Aim: find which of 12 crystals of space group Cm reaches a band gap of 3.009 eV, give or take 0.100 eV. Method LDA, program CP2K 2026.2, one crystal at a time. I did not relax the structures with the method used for these numbers. They were relaxed with PBEsol first.

Known mean atomic mass of each candidate:

```
candidate     mean atomic mass (u)
Zn3CuO4                         40
AlIn2As3                        80
Al2GaB2N5                       22
ScZn2Al3O8                      27
Si9Ge                           33
AlIn2N3                         50
Sn2TeSe                        111
Sc2Al2GaSb5                     82
CrMoN2                          44
AlIn2P3                         58
Sc4AlGaIn2N8                    39
Sc3GaIn2N6                      43
```

In earlier results for crystals of space group Cm, mean atomic masses and band gaps mostly move in opposite directions, a higher mean atomic mass with a smaller band gap. That guides which candidate I try.

I begin with Sn2TeSe and get 0.000 eV. Too low. I switch to a lower mean atomic mass, choosing Si9Ge at 33 u: 0.544 eV. Too low, so next a crystal with a lower mean atomic mass: Al2GaB2N5, at 22 u. It gives 2.969 eV. This is the crystal I was looking for, and the search ends after three runs.